Which of 9 crystals that contain indium has an effective electron mass of 0.10 mₑ, within 0.01 mₑ? We calculate the effective electron mass one candidate at a time with r2SCAN in VASP. A relaxation with r2SCAN+D3(BJ) provides the crystal structures for these calculations. We start from the band gap of each candidate, which earlier calculations provide. These values appear in the table below.

| candidate | band gap (eV) |
|---|---|
| Mg2In2Te2S3 (P-3m1) | 1.51 |
| GaInTeSe (R3m) | 0.93 |
| GaInSeS (R3m) | 1.12 |
| GaIn3Te2S2 (P3m1) | 0.87 |
| GaIn2Se3 (P1) | 0.99 |
| In6Se5S (Cm) | 0.89 |
| In2TeSe (P6_3mc) | 0.58 |
| In4Se3S (P-6m2) | 0.93 |
| Mg2In2Te2Se3 (P-3m1) | 1.59 |

The choice of candidates follows earlier results for crystals that contain indium, in which those with a larger band gap mostly show a larger effective electron mass.

First comes GaInTeSe, with a result of 0.12 mₑ. Since the value is too high, we try GaIn3Te2S2, which has a smaller band gap (0.87 eV). It gives 0.15 mₑ. The result for GaIn3Te2S2 runs against the rule of thumb, so other factors besides the band gap play a part. We need a lower result, so we take In2TeSe, with a smaller band gap of 0.58 eV. The calculation gives 0.10 mₑ. That makes this crystal the one we want, and we stop here.